The aim is to find the pressure giving In2SeS (P3m1) a lattice parameter a of 3.9332 Å, accurate to 0.0080 Å. Each run is a PBE+D3(BJ) calculation in the unnamed plane-wave code. Only the settings 0, 1.5, 3 and 4.5 GPa are available for runs.

At 0 GPa, the first value obtained is 3.9599 Å.

The value so far is too high. Since pressure usually shortens the lattice parameters, the next run moves to 1.5 GPa, which gives 3.9179 Å. The search ends without a match. 0 GPa and 1.5 GPa are adjacent settings whose results bracket 3.9332 Å, yet both fall outside the tolerance. 1.5 GPa comes closest, giving 3.9179 Å. Interpolating linearly between them puts the target at roughly 1.0 GPa.